The aim here is to find the biaxial strain in the (010) plane at which Sb4Te5Se (Cm) has a band gap of 0.293 eV, to within 0.005 eV, using r2SCAN+D3(BJ) in VASP. The calculations are limited to a fixed set of settings, namely -1, -0.5, 0, +0.5 and +1 %.

The first run, at +0.5 %, gives 0.282 eV. The result lies below the target. To learn which way to go, we add a run at 0 %, which gives 0.263 eV.

A straight line through the last two runs reaches the target at about +0.79 %. The nearest available setting is +1 %, which gives 0.294 eV. That is within the tolerance, so the search stops here.

The following table brings together each of the runs described above, kept in their original order.

```
strain (%)  band gap (eV)
0.5                 0.282
0                   0.263
1                   0.294
```